**Finding the pressure at which ZrHfCN (P4/mmm) reaches a given maximum zone-centre phonon frequency without LO shift**

Calculations with PET-MAD-S 1.6 in UPET 0.3.1 are used to find the pressure that brings the maximum zone-centre phonon frequency without LO shift of ZrHfCN (P4/mmm) to 503 cm⁻¹, within 1 cm⁻¹. Calculations are available only at the following settings: 0, 1.5, 3 and 4.5 GPa.

Starting at 3 GPa, the value comes out as 509 cm⁻¹.

This is too high, and one run does not show which way to go. A second run at 4.5 GPa gives 514 cm⁻¹.

A linear estimate from the last two runs points to about 1.2 GPa. The closest setting available is 1.5 GPa, which gives 503 cm⁻¹.

The target of 503 cm⁻¹ is thus met within the tolerance, and the search stops here.